The question for TaNbAl6 (C2/m) is at which share of Al replaced by Ge its lattice parameter b reaches 3.7721 Å, within 0.0005 Å. We are answering it with MACE-MPA-0 calculations in MACE 0.3.16. The available settings are 0, 2.78, 5.56 and 8.33 %, and nothing in between can be run.

At 0 %, the starting point, the result is 3.7801 Å. A value that is too high from the very end of the range narrows things down to one side. Our next run therefore used 5.56 %, and it returned 3.7723 Å. This is close enough to the target of 3.7721 Å, and we stop after two runs.